Calculations with MACE-MPA-0 in MACE were used to determine the biaxial strain in the (001) plane at which MgAl2 (cubic Laves) attains a volume per atom of 18.99 Å³, within 0.02 Å³. Only the settings -0.75, 0, +0.75 and +1.5 % are accessible in the present set of runs.

A first calculation at −0.75 % results in 18.64 Å³.

At this stage the result was too low. It is known that stretching a crystal usually gives it more volume, so +0.75 % was chosen next, giving 18.87 Å³.

A straight line through the last two runs reaches the target at about +1.53 %. The nearest available setting, +1.5 %, gives 18.99 Å³.

Since this result is within the tolerance, no further runs were needed. In total, the search took three runs.